## Selection from crystals that contain carbon by formation energy

Calculations with PBE in GPAW are performed on one candidate at a time to find which of 9 crystals that contain carbon has a formation energy of -0.58 eV/atom, within 0.06 eV/atom. The following table lists the candidates together with their volume per atom, taken from earlier calculations.

| candidate | structure | volume per atom (Å³) |
|---|---|---|
| NbGaC2 | R3m | 13.81 |
| Ta2Nb2CN3 | P3m1 | 10.81 |
| Hf3TaC4 | Pm-3m | 12.21 |
| Zr2TaC3 | P-3m1 | 12.33 |
| YCoC2 | Amm2 | 12.06 |
| VGaSnC | P3m1 | 17.59 |
| SiSn3C4 | P-43m | 14.68 |
| Ge7Pb3C2 | Cm | 23.67 |
| Si5GeSnC5 | Pm | 12.97 |

Earlier results for crystals that contain carbon show that those with a larger volume per atom mostly have a higher formation energy. This trend was used to guide the choice of candidates. For Ge7Pb3C2, the first crystal calculated, the formation energy comes out as 0.55 eV/atom. This result is too high, so a crystal with a smaller volume per atom is taken next: VGaSnC, with a volume per atom of 17.59 Å³. It gives 0.49 eV/atom. The value is too high, and YCoC2, having a smaller volume per atom of 12.06 Å³, is therefore examined. It gives -0.42 eV/atom. A straight-line estimate through the latest two results gives a volume per atom of about 11.09 Å³. Of the candidates not yet calculated, Ta2Nb2CN3 lies nearest, at 10.81 Å³, and yields -0.98 eV/atom. No further crystal was identified. From the results obtained so far and the rule used to guide the search, the desired crystal is expected to have a volume per atom between 10.81 Å³ and 12.06 Å³, yet none of the remaining candidates falls in this interval. The closest value was found for YCoC2, at -0.42 eV/atom.